# Screening crystals that contain magnesium for a specified maximum zone-centre phonon frequency without LO shift

The aim is to identify, among 12 crystals that contain magnesium, a crystal whose maximum zone-centre phonon frequency without LO shift is 638.9 cm⁻¹ to within 20.0 cm⁻¹. Candidates are calculated one after another with SevenNet-0 using SevenNet.

The table below lists, for each candidate, the mean nearest-neighbour distance obtained in earlier calculations.

```
candidate   structure  mean nearest-neighbour distance (Å)
MgZn6O7            Cm                               1.9999
MgSc2N2F2       F-43m                               2.0822
Mg5Cu2O7         C2/m                               2.1141
SrMg2Sn2S5     I4/mmm                               2.6234
MgMoO4           Cmcm                               1.8400
MgZnSn2O6          R3                               2.0629
MgZnCd2O4          Pm                               2.0496
Mg2SiSnN4         I-4                               1.9011
Mg2Zn2SeS3       P3m1                               2.4116
Mg5Cd2O7       I4/mmm                               2.1192
MgCd2SnO4        P3m1                               2.1549
MgHfO3           P4mm                               2.0221
```

The search draws on a tendency seen in earlier results for crystals that contain magnesium, where those with a larger mean nearest-neighbour distance mostly have a lower maximum zone-centre phonon frequency without LO shift. MgZnSn2O6 is taken first. Its maximum zone-centre phonon frequency without LO shift comes out as 584.8 cm⁻¹. Since the result is below target, MgHfO3 is chosen for its smaller mean nearest-neighbour distance of 2.0221 Å. It gives 628.8 cm⁻¹. This value lies within the tolerance, which identifies the crystal sought. The search stops after two runs.